Here we look for a crystal among 10 crystals that contain caesium with a band gap of 1.699 eV, within 0.100 eV, calculating the band gap with PBEsol in GPAW candidate by candidate.

From earlier calculations, the candidates have the following values of formation energy.

```
candidate,structure,formation energy (eV/atom)
CsPbI2Cl,Pmmm,-1.2847
Cs2AlInBrCl5,I4mm,-1.6357
Cs2SnPbBr6,Fm-3m,-1.3887
CsNaSeO4,P-3m1,-1.3479
Cs4AuRhC4,P-3m1,0.1611
Cs2GeCS,P-6m2,0.3117
Cs2SnPbBr6,P4/m,-1.3945
CsLaSi4,Pmmm,-0.2608
Cs2Ag4BrCl5,Amm2,-0.9683
Cs3KPd2Cl8,Fmmm,-1.4558
```

In earlier results for crystals that contain caesium, the ones with a higher formation energy mostly had a smaller band gap. This serves as a guide for the search.

The first crystal calculated is Cs2SnPbBr6 (Fm-3m). Its band gap is 0.750 eV. That is below the target. Next comes Cs2AlInBrCl5, with a lower formation energy of -1.6357 eV/atom, and it gives 2.421 eV. The last two results, joined by a straight line, suggest a formation energy of about -1.5290 eV/atom. Next is therefore Cs3KPd2Cl8, at -1.4558 eV/atom, the nearest remaining candidate, giving 1.692 eV. That is close enough to 1.699 eV, which makes this the crystal the search was after.